Using PBE+D3 in CP2K 2026.2, we calculate the minimum direct gap of 10 crystals of space group R3m one at a time until one comes to 0.75 eV, within 0.06 eV.

The following table collects the mean nearest-neighbour distance of the candidates, as found in earlier calculations.

| candidate | mean nearest-neighbour distance (Å) |
|---|---|
| GaAlSb2 | 2.685 |
| InAlSb2 | 2.724 |
| GaInO2 | 2.052 |
| HgPbTe2 | 2.911 |
| GaAlP2 | 2.372 |
| Al2In3As4P | 2.512 |
| InSe | 2.675 |
| CuSeCN | 1.519 |
| In2SeS | 2.610 |
| GaAlAs2 | 2.471 |

The choice is guided by what earlier results show for crystals of space group R3m, namely that a larger mean nearest-neighbour distance mostly comes with a smaller minimum direct gap.

Our first choice is Al2In3As4P. Its minimum direct gap is 0.31 eV. Since this falls short, we choose a candidate with a smaller mean nearest-neighbour distance, namely GaAlP2 (2.372 Å). Its result is 1.81 eV. A linear estimate based on the last two results suggests a mean nearest-neighbour distance of about 2.471 Å. We therefore calculate GaAlAs2, whose mean nearest-neighbour distance of 2.471 Å is the nearest remaining, and find 0.75 eV. This result is within the tolerance of the target value, so the search stops, having needed three runs.